**Which of the films with (010) faces has the wanted ionisation energy**

Let us find, among 14 films with (010) faces, one whose ionisation energy is 6.44 eV within 0.08 eV. We calculate the candidates one by one with PBEsol in GPAW. For each candidate, the mean nearest-neighbour distance is known from earlier calculations and is shown in the table.

| candidate | crystal structure | film | mean nearest-neighbour distance (Å) |
|---|---|---|---|
| ZnCd2SeS2(010) | Imm2 | 12.1 Å | 2.3917 |
| CaF2(010) | Pnma | 3.6 Å | 2.2237 |
| BaSnS2(010) | P2_1/c | 18.1 Å | 2.6869 |
| Ge4Te2SeS(010) | Cm | 6.0 Å | 2.5233 |
| NaNO2(010) | Imm2 | 5.4 Å | 1.5197 |
| InI(010) | Cmcm | 6.2 Å | 3.1811 |
| Al3Ga2InAs6(010) | Cm | 6.1 Å | 2.4685 |
| Zn2BeSeS2(010) | Imm2 | 16.7 Å | 2.1862 |
| Al2O3(010) | Pbcn | 9.6 Å | 1.8461 |
| AgAuSe2(010) | – | 8 Å, Ag at the surface | 2.4851 |
| CsRbSiI5Br(010) | Imm2 | 7.9 Å | 2.8409 |
| TaNbAs2(010) | Imm2 | 3.4 Å | 2.5039 |
| Al3As2P(010) | Imm2 | 6.0 Å | 2.4027 |
| AlGa2As3(010) | Cmc2_1 | 6.9 Å | 2.4181 |

Among films with (010) faces, a larger mean nearest-neighbour distance has mostly gone with a lower ionisation energy in earlier results, which tells us where to look.

We start with TaNbAs2(010), which gives 4.97 eV. This is too low, so a crystal with a smaller mean nearest-neighbour distance is chosen next: Zn2BeSeS2(010), with a mean nearest-neighbour distance of 2.1862 Å. It gives 5.83 eV. From the last two results, a straight line points to a mean nearest-neighbour distance of about 1.9609 Å. Among those left, Al2O3(010) is closest with 1.8461 Å. The calculation gives 6.43 eV. The result is close enough, so the search can stop here with this crystal.